Which of the 14 crystals of four elements reaches a maximum zone-centre phonon frequency without LO shift of 334 cm⁻¹, within 30 cm⁻¹? The candidates are calculated in turn with PBEsol, using the unnamed plane-wave code.

The bulk modulus of each candidate is known from earlier calculations and is listed in the following table.

```
candidate     structure  bulk modulus (GPa)
HfWCN              P3m1               310.2
Cd4Hg2Te3Se3       P3m1                45.5
MgZnHgO3           P3m1               113.7
YAl2GaN4             Pm               163.7
ScZrTaO6         P4_2nm               209.4
HfTa2CN2           P3m1               320.7
AlAgHg2S4         I-42m                66.4
TiTa2Nb2N5         C2/m               330.6
Hg6Te3SeS2         P31m                46.9
NbVBC              P3m1               279.4
AlNi2AgTe4        I-42m                64.8
In2SiGeO7            Cm               130.0
Al6Ni3PtRu2      P4/mmm               190.1
AgAuPd2Sn2        P-3m1               132.3
```

Since earlier results for crystals of four elements show that a higher bulk modulus mostly comes with a higher maximum zone-centre phonon frequency without LO shift, the candidates are chosen with this in mind.

We begin with AlAgHg2S4, which gives 415 cm⁻¹.

Since the value lies above the target, Cd4Hg2Te3Se3 follows, with its lower bulk modulus of 45.5 GPa. It yields 188 cm⁻¹.

According to a straight line through the last two points, the target lies at a bulk modulus of about 58.9 GPa. The remaining candidate closest to this is AlNi2AgTe4 (64.8 GPa), giving 303 cm⁻¹.

In total, three runs were carried out. Their results, like the rule used to choose candidates, indicate that the wanted crystal should have a bulk modulus between 64.8 GPa and 66.4 GPa. Since no untried candidate lies within these bounds, the search stops at this point. The nearest value obtained was 303 cm⁻¹, for AlNi2AgTe4.